The biaxial strain in the (001) plane is sought at which AlCoRu (Cmcm) has a volume per atom of 13.020 Å³ within 0.030 Å³. Each run is a PBEsol calculation in VASP 6.6.1. Calculations are available only at 0, +1, +2 and +3 %.

At 0 %, the first result is 12.504 Å³.
Because stretching a crystal usually gives it more volume, a value that is too low calls for a move to +1 %. That setting gives 12.674 Å³.
A straight line through the last two runs reaches the target at about +3.0 %. The nearest available setting, +3 %, gives 13.012 Å³.
This meets the target within the tolerance, and no further runs are needed.